The search covers 9 crystals that contain silver. Sought: a band gap of 2.583 eV within 0.050 eV, calculated with DD-r2SCANH in the unnamed code, one candidate per run. Geometries come from an earlier relaxation with HSE06. Known in advance for all candidates: the mean atomic mass.

\begin{tabular}{lr}
\hline
candidate & mean atomic mass (u) \\
\hline
AgGaS2 (I-42d) & 60.4 \\
LiAgB2S4 (I-4) & 33.1 \\
LiAgB2Te4 (I-4) & 80.9 \\
AlAgS2 (P3m1) & 49.7 \\
AgGaS2 (P3m1) & 60.4 \\
InAgGeSe4 (I-4) & 87.3 \\
LiAgB2Se4 (I-4) & 56.5 \\
Al2GaAg3S6 (P31m) & 53.3 \\
LiAgB2O4 (I-4) & 25.1 \\
\hline
\end{tabular}

The choice of candidate relies on earlier results for crystals that contain silver, in which a higher mean atomic mass mostly came with a smaller band gap.

Run 1: LiAgB2Se4. Result 3.101 eV. Since the value is above the target, AgGaS2 (I-42d) follows, with its higher mean atomic mass of 60.4 u. It gives 2.612 eV. With 2.612 eV, AgGaS2 (I-42d) meets the target. Runs made: two runs.